Target: a shear modulus of 33.4 GPa, give or take 2.0 GPa. Candidates: 10 crystals that contain lead. Method: SevenNet-l3i5 in SevenNet, one crystal per run. Earlier calculations give the formation energy for each candidate, as follows.

<table>
<tr><th>candidate</th><th>formation energy (eV/atom)</th></tr>
<tr><td>Mn2Cu2PbAs (P4mm)</td><td>0.1348</td></tr>
<tr><td>TiSnPb2O6 (Fm-3m)</td><td>−1.8259</td></tr>
<tr><td>SrTa2PbO6 (Fm-3m)</td><td>−2.4673</td></tr>
<tr><td>TaNbAl2Pb4O12 (I4/mmm)</td><td>−2.1384</td></tr>
<tr><td>HfTiPb2O6 (Amm2)</td><td>−2.4330</td></tr>
<tr><td>Ba3Nb2PbO9 (P-3m1)</td><td>−2.5593</td></tr>
<tr><td>CaHf2PbO6 (P4/mmm)</td><td>−2.8981</td></tr>
<tr><td>Si2Sn3Pb3 (P3m1)</td><td>0.2770</td></tr>
<tr><td>Pb2SeS (C2/m)</td><td>−0.5513</td></tr>
<tr><td>MnCoNiPb (F-43m)</td><td>0.1439</td></tr>
</table>

In earlier results for crystals that contain lead, formation energy and shear modulus mostly move in opposite directions: a higher formation energy, a lower shear modulus. That tells us where to look. TaNbAl2Pb4O12 first. Its shear modulus is 92.7 GPa. Too high. So next a crystal with a higher formation energy: MnCoNiPb, whose formation energy is 0.1439 eV/atom. It gives 32.1 GPa. That fits, so the search stops with this crystal after two runs.